Using the chgnet package with CHGNet 0.3.0, I determine at which biaxial strain in the (0001) plane the density of CrMoN2 (P6_3/mmc) is 7.83 g/cm³, to within 0.01 g/cm³. My calculations are restricted to the settings 0, +1.2, +2.4 and +3.6 %, so I cannot evaluate any value in between.

Run 1 is at +3.6 %. It gives 7.72 g/cm³. So far the value is too low. It is known that stretching a crystal usually lowers its density. I therefore choose +2.4 % as the next setting and obtain 7.83 g/cm³. This is close enough to 7.83 g/cm³, so no further run is needed.